## Finding the share of Ni replaced by Al that gives NiCuO2 (R-3m) a chosen density

The aim is a density of 5.44 g/cm³ for NiCuO2 (R-3m), within 0.05 g/cm³, and the setting to vary is the share of Ni replaced by Al. Each run is an r2SCAN calculation in the unnamed plane-wave code. The runs I have available cover 0, 33.3, 66.7 and 100 % and nothing in between.

My first calculation is at 0 %. It gives 6.21 g/cm³. My first run used a setting at one end of the range, and the value came out too high. That leaves settings on one side only, so I try 33.3 % next, which gives 5.86 g/cm³. The linear estimate from the last two runs is about 73 %. The nearest setting I can use is 66.7 %, and there I obtain 5.47 g/cm³. This is near enough to 5.44 g/cm³, and the search is finished.